# Reaching a target volume per atom for K (bcc) by adjusting the biaxial strain in the plane normal to [111]

Which biaxial strain in the plane normal to [111] gives K (bcc) a volume per atom of 69.24 Å³? We accept any result within 0.10 Å³. To find out, we run PBEsol calculations in the unnamed plane-wave code. Keep in mind that only a few settings are available. They are -2.5, -1.67, -0.83 and 0 %.

We begin at 0 %. The first run gives 70.90 Å³. The current value is too high. Here the physics helps, since stretching a crystal usually gives it more volume. The next setting is therefore −1.67 %. It gives 69.24 Å³. This value lies within the tolerance. The search ends after two runs.